Selection by transverse speed of sound from crystals that contain silicon

This entry searches 9 crystals that contain silicon for a transverse speed of sound of 7.70 km/s within 0.05 km/s, calculating one candidate at a time by optB88-vdW in VASP.

I list the mean nearest-neighbour distance of each candidate as found in earlier calculations.

| candidate | structure | mean nearest-neighbour distance (Å) |
|---|---|---|
| SiC | wurtzite | 1.8936 |
| SiGe | wurtzite | 2.4169 |
| NbNiSi | half-Heusler | 2.4564 |
| ZrPtSi | half-Heusler | 2.6583 |
| HfPtSi | half-Heusler | 2.6425 |
| SiGe | zinc blende | 2.4215 |
| SiSn | wurtzite | 2.6277 |
| TaNiSi | half-Heusler | 2.4551 |
| TiPtSi | half-Heusler | 2.5553 |

Earlier results for crystals that contain silicon show that those with a larger mean nearest-neighbour distance mostly have a lower transverse speed of sound, and I use this to guide the choice. For TiPtSi, the first candidate, the result is 2.74 km/s. Too low. I therefore pick SiGe (wurtzite), whose mean nearest-neighbour distance is smaller at 2.4169 Å, and obtain 3.82 km/s. From the last two results, a straight line points to a mean nearest-neighbour distance of about 1.9197 Å. I take SiC, whose mean nearest-neighbour distance of 1.8936 Å is the closest remaining, and get 7.71 km/s. This crystal meets the target of 7.70 km/s, so the search ends here.